## Following the band gap of Ga3AlAs4 (Pm) as the biaxial strain in the (001) plane changes, up to the target value

The question here is at which biaxial strain in the (001) plane the band gap of Ga3AlAs4 (Pm) reaches 0.80 eV, within 0.01 eV, and we answer it with PBE calculations in SIESTA 5.4.2. The starting point is a set of structures relaxed with PBEsol, a different method from the one behind these results. We're limited here, because the only settings available for a run are -1, 0, +1 and +2 %.

Beginning at +1 %, the result is 0.72 eV. We're too low, and we need a second point to see the trend, so we run at -1 %. The result is 0.86 eV. Following a straight line through the last two results lands us near -0.1 %. Running at the closest setting, 0 %, we get 0.80 eV. That is close enough, and with three runs made the search is finished.